## Selecting from crystals that contain indium by effective hole mass

The aim is to find, among 13 crystals that contain indium, one with an effective hole mass of 0.16 mₑ (tolerance 0.01 mₑ). Each candidate is calculated in turn with r2SCAN+D3(BJ) in GPAW. Each candidate's minimum direct gap, from earlier calculations:

| candidate | structure | minimum direct gap (eV) |
|---|---|---|
| Ga3In5Se5S3 | Pm | 1.08 |
| GaInSeS | R3m | 1.32 |
| GaIn3S4 | P3m1 | 1.27 |
| In8TeSe4S3 | P3m1 | 0.57 |
| In2TeSe | Pmn2_1 | 0.73 |
| In8Te4Se3S | P3m1 | 0.40 |
| In4TeSe2S | Cm | 0.83 |
| Ga3In3Te2Se4 | Cm | 0.91 |
| Ga6In2Te3Se5 | P3m1 | 0.88 |
| GaIn3TeSe3 | Pm | 0.67 |
| InS | P6_3/mmc | 1.26 |
| Ga2In2SeS3 | Cm | 1.41 |
| In3AsP2 | Imm2 | 0.75 |

For crystals that contain indium, earlier results mostly pair a larger minimum direct gap with a larger effective hole mass, and this guides the search. For In4TeSe2S, the first candidate, the result is 0.28 mₑ. Above the target, hence In8TeSe4S3 next, whose minimum direct gap of 0.57 eV is smaller. Result: 0.33 mₑ. In8TeSe4S3 took the value further from the target despite its minimum direct gap, so the rule of thumb has limits here. We continue. Since the value is too high, we pick In8Te4Se3S with its smaller minimum direct gap (0.40 eV) and obtain 0.16 mₑ. This lies close enough to the target of 0.16 mₑ, which makes this crystal the answer.